Sn3PbTe4 (Pm-3m): vary pressure until the mean nearest-neighbour distance is 3.10 Å (tolerance 0.01 Å). Calculated with PET-OMat-S using UPET 0.3.1. Runs are available only at 0, 1.5, 3 and 6 GPa.

At 0 GPa: 3.23 Å. Value so far is too high. Since pressure usually brings the atoms closer together, the next setting is 3 GPa, which gives 3.15 Å. From a linear fit to the last two runs, target near 4.9 GPa. Closest setting 6 GPa gives 3.10 Å. This is within the tolerance around the target of 3.10 Å, so the search ends here after three runs.